# Searching crystals that contain tellurium for a given effective hole mass

The question is which of 14 crystals that contain tellurium has an effective hole mass of 0.388 mₑ, within 0.050 mₑ. I calculated the effective hole mass one candidate at a time with rev-vdW-DF2 in Quantum ESPRESSO.

I collected the band gap of the candidates from earlier calculations in this table:

| candidate | band gap (eV) |
|---|---|
| Ge4TeSe2S (Cm) | 0.62 |
| MoTeSe (Pmmn) | 0.70 |
| Ge4Te3Se (Pm) | 0.33 |
| GeBiSbTe4 (P2_1/m) | 0.37 |
| Ge4TeSe3 (P4mm) | 0.36 |
| Ge2Bi3SbTe8 (Pm) | 0.45 |
| Ge2Sb2Te4S (R3m) | 0.34 |
| SnBi4Te7 (P-3m1) | 0.32 |
| Ge4Sn4Te2Se5S (Pm) | 0.56 |
| Ge3SnTe2S2 (Pm) | 0.52 |
| Y2Ge2Te5 (P-3m1) | 0.92 |
| LaTeCl (P6_3mc) | 2.15 |
| Al2TeSe (R3m) | 1.04 |
| Mo4Te2Se3S3 (Pm) | 0.65 |

I chose the next candidate using a trend from earlier results: for crystals that contain tellurium, a larger band gap mostly means a larger effective hole mass.

First I calculated Mo4Te2Se3S3 and got 1.149 mₑ.

With the value too high, the next candidate is SnBi4Te7, with a smaller band gap (0.32 eV). It yields 0.076 mₑ.

The straight line through the last two points hits the target around a band gap of 0.42 eV. Ge2Bi3SbTe8 is closest among the rest, with 0.45 eV, and gives 0.084 mₑ.

The value is too low, so Ge4TeSe2S is tried next for its larger band gap of 0.62 eV. It gives 0.418 mₑ.

This is the one, and the search ends here.